Goal: find, among 12 films that contain tin, one with a surface energy of 1.29 J/m² (±0.04 J/m²). Each candidate is calculated in turn with PBEsol in GPAW.

Each candidate's mean nearest-neighbour distance, from earlier calculations:

| candidate | crystal structure | film | mean nearest-neighbour distance (Å) |
|---|---|---|---|
| RhSn(001) | P2_13 | 5.1 Å | 2.629 |
| SnPbSe2(11-20) | R-3m | 6.4 Å | 2.885 |
| ZnSnN2(11-20) | P3m1 | 6.8 Å | 1.973 |
| SnO2(100) | rutile | 4.8 Å | 2.010 |
| CoSn(10-10) | P6/mmm | 10.5 Å | 2.538 |
| SnGeSiC(11-20) | R3m | 5.6 Å | 2.053 |
| CuAuSnBi(11-20) | P3m1 | 8.7 Å | 2.659 |
| AgAu2Sn(001) | Cmcm | 12.3 Å | 2.916 |
| Cs2SnF6(11-20) | P-3m1 | 9.4 Å | 2.196 |
| InCuAgSn(11-20) | P3m1 | 4.3 Å | 2.601 |
| Sn2PbS3(11-20) | P-3m1 | 4.1 Å | 2.626 |
| Na2CdSnTe4(100) | I-42m | 12.3 Å | 2.926 |

Going by past results for films that contain tin, those with a larger mean nearest-neighbour distance mostly show a lower surface energy, and the candidate is chosen accordingly. I started with Sn2PbS3(11-20). Its surface energy comes out as 0.20 J/m². As the value fell short of the target, SnO2(100), whose mean nearest-neighbour distance is smaller at 2.010 Å, was calculated next and gave 1.29 J/m². That is the one, so no further candidates need to be checked.